The target is a density of 5.16 g/cm³ for YSc4InN6 (Cm), within 0.01 g/cm³. The setting to vary is biaxial strain in the (100) plane. Each run uses r2SCAN in VASP. The settings at which a calculation may be performed are restricted to -1, 0, +1 and +2 %.

A first calculation at 0 % gives 5.29 g/cm³.

So far the result was too high. It is known that stretching a crystal usually lowers its density. That pointed to +2 % as the next setting. The run gave 5.16 g/cm³. The target is met within the tolerance. That ends the search after two runs.